The search covers 13 crystals of space group P-6m2 that contain nitrogen. Its aim is a formation energy of −0.519 eV/atom, within 0.080 eV/atom. Each step is one calculation with rev-vdW-DF2 in Quantum ESPRESSO 7.5.

Earlier calculations give the mean nearest-neighbour distance of each candidate. The table lists these values.

```
candidate  mean nearest-neighbour distance (Å)
GaBAsN                                    1.91
AlB3N4                                    1.57
InB3P2N2                                  1.87
AlB3PN3                                   1.79
AlBN2                                     1.66
AlBPN                                     2.08
BN                                        1.45
Al2B2SbN3                                 2.17
Ga4PN3                                    1.98
Al2B2AsN3                                 1.90
ZnSiN2                                    1.83
GaB3P2N2                                  1.78
GaB3PN3                                   1.79
```

Earlier results for crystals of space group P-6m2 that contain nitrogen show a trend. Those with a larger mean nearest-neighbour distance mostly have a higher formation energy. This guides the choice of candidate.

Candidate one is AlBPN. The calculated value is 1.158 eV/atom. The value is too high. The search moves to a smaller mean nearest-neighbour distance. For GaB3P2N2, with 1.78 Å, the result is 0.109 eV/atom. If the last two results are joined by a straight line, the target corresponds to a mean nearest-neighbour distance of roughly 1.60 Å. Among those not yet calculated, AlB3N4 (1.57 Å) is nearest, and the result is −0.661 eV/atom. The last two results, joined by a straight line, suggest a mean nearest-neighbour distance of about 1.61 Å. Among those left, AlBN2 (1.66 Å) is closest, and it gives −0.523 eV/atom. This crystal meets the target of −0.519 eV/atom. The search ends here.